Which of the films that contain boron meets the ionisation energy target

Using LDA in GPAW, candidates from 12 films that contain boron are calculated in turn to find an ionisation energy of 4.80 eV, within 0.04 eV. Band gap of each candidate, from earlier calculations:

```
candidate        crystal structure                    film  band gap (eV)
B5As2P3(110)                     –  8 Å, As at the surface            0.3
LiBSe2(11-20)                 P3m1                   3.5 Å            2.2
B3SbAs2(100)                  Imm2                   3.5 Å            1.0
InBAs2(11-20)                  R3m                   3.8 Å            1.1
B2SbAs(11-20)                  R3m                   3.5 Å            1.0
AlBAs2(11-20)                  R3m                  16.4 Å            0.1
B6AsP2N3(10-10)               P31m                   8.7 Å            0.5
B3PN2(100)                    Imm2                   6.9 Å            1.4
GaBSbAs(11-20)                 R3m                   7.6 Å            0.5
B5P3N2(110)                      –   8 Å, N at the surface            0.4
B2PN(11-20)                    R3m                   5.8 Å            1.0
BP(110)                          –   8 Å, P at the surface            0.4
```

Among films that contain boron, a larger band gap has mostly gone with a higher ionisation energy in earlier results, so that guides which candidate to try.

First candidate: BP(110), with an ionisation energy of 5.82 eV. The value lies above the target. A smaller band gap is called for, and AlBAs2(11-20), at 0.1 eV, gives 4.79 eV. Found after two runs: this crystal is within the tolerance of the target value.